We search 14 crystals of space group P4mm for a minimum direct gap of 0.543 eV, with a tolerance of 0.070 eV. Candidates are calculated one by one using rev-vdW-DF2 in Quantum ESPRESSO.

Earlier calculations give the mean nearest-neighbour distance for every candidate. These values are collected in the following table.

| candidate | mean nearest-neighbour distance (Å) |
|---|---|
| LiAsO2 | 1.9308 |
| PbZrO3 | 2.1467 |
| PbTiO3 | 2.0040 |
| CdSn5O6 | 2.2322 |
| GeSnS2 | 2.6079 |
| SnPbO3 | 2.1510 |
| LiSbO2 | 2.0004 |
| LiPO2 | 1.8453 |
| MgSn5O6 | 2.1792 |
| LiBiO2 | 2.0583 |
| Mg2CdPbO4 | 2.1040 |
| SnPbSe2 | 2.9181 |
| ZnSn2O3 | 2.1279 |
| MgSnS2 | 2.5531 |

Earlier results for crystals of space group P4mm show that those with a larger mean nearest-neighbour distance mostly have a smaller minimum direct gap. This guides the choice of the next candidate.

The first candidate is LiPO2. Its minimum direct gap comes out as 1.585 eV.

The value is too high. CdSn5O6, with a larger mean nearest-neighbour distance of 2.2322 Å, comes next and gives 1.081 eV.

The last two results, joined by a straight line, point to a mean nearest-neighbour distance near 2.6452 Å. Running GeSnS2, whose mean nearest-neighbour distance of 2.6079 Å is the nearest among those left, gives 0.542 eV.

The result matches the target of 0.543 eV, so this is the crystal sought. The search ends after three runs.